For HfTi2W3N6 (P3m1), which biaxial strain in the (0001) plane gives an in-plane stress of -14.585 GPa, to within 1.000 GPa? Calculations with PBEsol, run in Quantum ESPRESSO, will tell us. Calculations are possible at -2, -1, +1 and +2 %, but not at any setting in between.

The first run, at +1 %, gives 6.173 GPa. The current value is too high, and more stretching needs more tensile stress. This points towards -2 %, where the result is -14.503 GPa. That is within the tolerance, so the search finishes after two runs.